Among 14 crystals that contain titanium, I searched for the one whose Young's modulus is 218 GPa, with a tolerance of 10 GPa. I calculated the Young's modulus for each candidate in turn using PET-OMat-S in UPET 0.3.1.

From earlier calculations, I already knew the formation energy of each candidate. These values are listed here:

\begin{tabular}{lrr}
\hline
candidate & structure & formation energy (eV/atom) \\
\hline
Ti3Zn5 & P4/mmm & -0.1915 \\
HfTiB2 & P2\_1/m & -0.7484 \\
TiTaSi & P3\_212 & -0.4081 \\
TiGaNiRu & P4mm & -0.5283 \\
Ti3Co4Cu & R-3m & -0.3379 \\
HfTi2Nb3C6 & C2/m & -0.7414 \\
HfTiNbRuN4 & P2/m & -0.9721 \\
Ti2Nb3Ge3 & P6\_3/mcm & -0.5890 \\
ZrTi3Si4Ge4 & C222 & -0.4663 \\
TiMnZnPb & Pmm2 & 0.1594 \\
TiCoNi2Si2 & Pmc2\_1 & -0.5761 \\
Ti4Al4NiCu3 & Pm & -0.3548 \\
ZrTi3Si4 & Pm & -0.7913 \\
Ti3Pt3Si2Ge & P-62m & -0.8714 \\
\hline
\end{tabular}

I chose the next candidate based on earlier results for crystals that contain titanium, where a higher formation energy usually comes with a lower Young's modulus. For HfTiNbRuN4, the first candidate, I got a Young's modulus of 271 GPa. This was too high, so I chose a crystal with a higher formation energy next: ZrTi3Si4, whose formation energy is -0.7913 eV/atom. It gave 221 GPa. That meets the target of 218 GPa within the tolerance, so this is the crystal I wanted, found after two runs.